At which share of Cu replaced by Ag does the volume per atom of Co3Cu3Sn2 (Pmm2) reach 15.245 Å³, within 0.100 Å³? Calculations with PET-OMat-S in UPET 0.3.1 are used to answer this question. Calculations are available only at the following settings: 0, 33.3, 66.7 and 100 %.

Starting at 0 % gives a value of 13.540 Å³. Since the first run already used an extreme setting and its result came out too low, there was no choice about the direction of the next step. That step was 33.3 %, with a result of 14.386 Å³. The two latest results, joined by a straight line, suggest about 67 %. At 66.7 %, the closest available value, the calculation gives 15.257 Å³. That is close enough to the target of 15.245 Å³, so the search stops after three runs.